Screening films that contain silver for a given band gap

Among 10 films that contain silver, I searched for one whose band gap equals 0.60 eV to within 0.07 eV, using r2SCAN calculations in the unnamed code, one candidate at a time. For reference, the candidates and their mean nearest-neighbour distance, known from earlier calculations, are:

```
candidate        crystal structure                     film  mean nearest-neighbour distance (Å)
ZnGaAgSe3(010)                  Cm                   10.0 Å                                 2.42
AlAg8(100)                  I4/mmm                    8.5 Å                                 2.80
In2Ag(100)                  I4/mcm                   13.6 Å                                 2.90
GaAgBrN(11-20)                 R3m                    8.3 Å                                 2.09
KAgSb2S4(100)                   C2                   10.2 Å                                 2.53
InAgS2(010)                 Pna2_1                   16.3 Å                                 2.47
AgGaS2(110)                  I-42d                   10.0 Å                                 2.31
BaMgAgGe2(100)               I-4m2                    4.5 Å                                 2.73
Ag2SnTe2Se(010)             Cmc2_1                   13.4 Å                                 2.67
In2Ag3(001)                      –  10 Å, In at the surface                                 2.87
```

For films that contain silver, earlier calculations show that the band gap mostly falls as the mean nearest-neighbour distance rises: a larger mean nearest-neighbour distance usually comes with a smaller band gap. This guided my choice. The first candidate is In2Ag(100), whose band gap comes out as 0.00 eV. To raise the result, I turned to BaMgAgGe2(100), which has a smaller mean nearest-neighbour distance of 2.73 Å. Its result is 0.00 eV. Because this is too low, I picked InAgS2(010) next, with a smaller mean nearest-neighbour distance (2.47 Å). The calculation yields 1.33 eV. Linearly, the last two results suggest a mean nearest-neighbour distance of roughly 2.61 Å. The nearest remaining candidate, Ag2SnTe2Se(010) (2.67 Å), gives 0.57 eV. That is within the tolerance of the target, and I stopped the search at this crystal.